We determine at what strain along [010] under uniaxial stress the volume per atom of InAlSb2 (Cm) comes to 25.366 Å³ within a tolerance of 0.004 Å³. The calculations are carried out with PBEsol in VASP 6.6.1. Within the present set of calculations, the setting can take only the values -1, 0, +1 and +2 %, and values in between are not accessible.

We begin at 0 %, where the calculation yields 25.309 Å³. As the current result is too low and stretching a crystal usually gives it more volume, the search continues on the side this indicates, with +1 %. That run gives 25.358 Å³.

The last step went in the right direction but not far enough, so we continue further to +2 %, which gives 25.376 Å³. No setting reaches the target of 25.366 Å³ within the tolerance. The results for the neighbouring settings +1 % and +2 % lie on either side of it, and +1 %, with 25.358 Å³, is the closer one. A straight line through both results crosses the target at approximately +1.4 %.